## Selection from films with (110) faces that contain rhodium by work function

Among 8 films with (110) faces that contain rhodium, a crystal with a work function of 4.88 eV, within 0.02 eV, is sought. Each candidate is calculated in turn with LDA using SIESTA.

For each candidate, the mean nearest-neighbour distance from previous calculations is given in the table below.

| candidate | crystal structure | film | mean nearest-neighbour distance (Å) |
|---|---|---|---|
| ZrAlRh2(110) | – | 8 Å, Zr at the surface | 2.563 |
| AlFeRh2(110) | – | 8 Å, Fe at the surface | 2.497 |
| Cu3Rh(110) | – | 10 Å, Rh at the surface | 2.473 |
| Fe2RhRu(110) | – | 8 Å, Rh at the surface | 2.479 |
| Ti2RhRu(110) | – | 9 Å, Rh at the surface | 2.569 |
| AlRh(110) | – | 8 Å, Al at the surface | 2.522 |
| Al2PtRh(110) | P4/mmm | 4.4 Å | 2.541 |
| TiAlRh2(110) | – | 8 Å, Ti at the surface | 2.544 |

As a guide, earlier data on films with (110) faces that contain rhodium show that the work function is mostly smaller for those whose mean nearest-neighbour distance is larger. Candidate 1 is Fe2RhRu(110), and the result is 4.91 eV. This is above the target, so the next candidate has a larger mean nearest-neighbour distance: AlFeRh2(110), with a mean nearest-neighbour distance of 2.497 Å. It gives 4.87 eV. This crystal therefore meets the criterion, and the search stops after two runs.